This section seeks the pressure at which ZrTiO4 (P-4m2) attains a mean nearest-neighbour distance of 1.9845 Å, to within 0.0007 Å, using r2SCAN as implemented in VASP. Calculations are available only at 0, 5, 10 and 20 GPa, so the answer can be given only in terms of these settings.

The first run, at 20 GPa, gives 1.9734 Å. The value obtained so far is too low, and since pressure usually brings the atoms closer together, the next run was placed at 5 GPa, which gave 1.9840 Å. With this value inside the tolerance, the search is complete, having taken two runs in total.